The target is a formation energy of -2.65 eV/atom for HfTi3O8 (P3m1), to within 0.06 eV/atom. The setting varied is share of Ti replaced by Sn, and each run uses PBEsol in GPAW. Calculations are available only at the following settings: 0, 33.3, 66.7 and 100 %.

The search begins at 0 %, with a result of -3.02 eV/atom.

Too low a value at the very first setting, which lies at one end of the range, leaves settings on one side only. Of these, 33.3 % is tried next and gives -2.61 eV/atom. The search is complete after two runs, since the result lies within the tolerance.